At which biaxial strain in the (10-10) plane does the mean nearest-neighbour distance of Si2GeSn3 (P3m1) come to 2.528 Å, within 0.001 Å? This is found out here by a series of calculations with GFN1-xTB, carried out in tblite. Calculations can be run only at the following settings: -1, -0.5, 0, +0.5 and +1 %.

A value of 2.533 Å is found in the first run, which is made at 0 %. The result obtained so far is too high. This can be corrected by using the fact that stretching a crystal usually moves its atoms apart. On that basis -1 % is chosen, giving 2.523 Å. From the last two runs, a straight line gives about -0.50 % for the target. The closest available setting, -0.5 %, is chosen, and 2.528 Å is found. The result is close enough to the target, 2.528 Å, and no further runs are needed. In total, three runs were made.

The table below summarises the runs described above, listed in the order in which they were performed.

```
strain (%),mean nearest-neighbour distance (Å)
0,2.533
-1,2.523
-0.5,2.528
```